**In-plane stress of YScInN3 (P3m1) as a function of biaxial strain in the (10-10) plane**

We search for the biaxial strain in the (10-10) plane that brings the in-plane stress of YScInN3 (P3m1) to 3.1 GPa within 0.6 GPa, using PBEsol in ABINIT. The setup permits calculations at -1.6, -0.8, +0.8 and +1.6 % and at no other settings.

Starting at +1.6 %, the result is 5.5 GPa.

The current result is too high, and more stretching needs more tensile stress. The search therefore tries +0.8 % next and obtains 2.9 GPa. That meets the target of 3.1 GPa within the tolerance, and the search stops.